## Search among crystals that contain magnesium for a target band gap

For 14 crystals that contain magnesium, the question is which one has a band gap of 6.3 eV within 0.2 eV. Runs use LDA with GPAW 26.7.0, one crystal at a time. The crystal structures were relaxed beforehand with PBE.

Known values of mean atomic mass for all candidates:

| candidate | mean atomic mass (u) |
|---|---|
| MgAlInS4 (Imma) | 42.05 |
| MgSnSeS (Pmm2) | 63.51 |
| MgHgS2 (P4/mmm) | 72.25 |
| MgF2 (rutile) | 20.77 |
| BaMgGe (P4/nmm) | 78.09 |
| MgS (P6_3mc) | 28.18 |
| MgPb4Se2S3 (Cm) | 110.72 |
| MgZnF4 (I4_1/amd) | 27.61 |
| MgHg3Pb2S6 (P4/mmm) | 102.74 |
| MgSi2GeO7 (C2) | 24.10 |
| MgZn2CdO4 (Amm2) | 41.43 |
| MgZnO2 (R-3m) | 30.42 |
| MgPd3 (Cmmm) | 85.89 |
| Mg2ScTaO6 (Pmm2) | 37.05 |

Earlier results for crystals that contain magnesium show that those with a higher mean atomic mass mostly have a smaller band gap. This trend guides the choice of candidates, and it applies only to crystals that contain magnesium.

1. First candidate: MgPb4Se2S3, giving 0.6 eV.
2. Too low: the search moves to a lower mean atomic mass, choosing MgSi2GeO7 (24.10 u). The result is 3.6 eV.
3. Below target, so a lower mean atomic mass is needed. MgF2, at 20.77 u, gives 6.4 eV.

This crystal is the one sought, and the search ends after three runs.